# Finding the share of Si replaced by Sn at which Si (diamond) reaches a given bulk modulus

At what share of Si replaced by Sn does the bulk modulus of Si (diamond) reach 85.8 GPa, to within 3.0 GPa? We answer this with calculations using PET-OMat-S in UPET 0.3.1. Runs are available only at 0, 37.5, 50, 75 and 100 %, and no intermediate settings may be used.

Our first run is made at 50 %, and it gives 52.1 GPa. That lies too low, but with only one result we cannot yet tell which way to move. A second run at 75 % gives 41.2 GPa. That moved away from the target, so the next run is at 37.5 %, on the opposite side, and yields 60.6 GPa. The value moved the right way, though not far enough. A run further on, at 0 %, gives 86.3 GPa. This is within the tolerance of the target, so the search ends here.